Which of 11 crystals that contain aluminium has a transverse speed of sound of 1.15 km/s, within 0.04 km/s? To answer this, the transverse speed of sound was calculated one candidate at a time using SevenNet-0 in SevenNet. Earlier calculations provide the mean nearest-neighbour distance of all the candidates, and these values are collected in the following table.

| candidate | structure | mean nearest-neighbour distance (Å) |
|---|---|---|
| TiAl | P4/mmm | 2.8289 |
| TiAl12 | Im-3 | 2.7272 |
| Al3SbAs2 | I-4m2 | 2.5197 |
| Al2In3As4P | Imm2 | 2.5165 |
| Hf2AlN | R-3m | 2.4180 |
| Al6Co2NiRu3 | P-3m1 | 2.5269 |
| Zr3Hf4Al | P-6m2 | 3.0992 |
| Al3GaCd2S8 | C2 | 2.3177 |
| AlN | rock salt | 2.0319 |
| Al3InBP5 | Cm | 2.2486 |
| AlGaFe2F10 | C2/m | 1.8695 |

Among crystals that contain aluminium, previous results suggest that when the mean nearest-neighbour distance is larger, the transverse speed of sound is mostly lower, so this relation was used to select candidates.

1. The first calculation was done for TiAl, and the result is 2.54 km/s.
2. The value is above the target, so the search moves to a candidate with a larger mean nearest-neighbour distance. This is Zr3Hf4Al, whose mean nearest-neighbour distance is 3.0992 Å, and it gives 1.16 km/s.

With a result of 1.16 km/s, Zr3Hf4Al meets the target of 1.15 km/s, and the search was completed in two runs.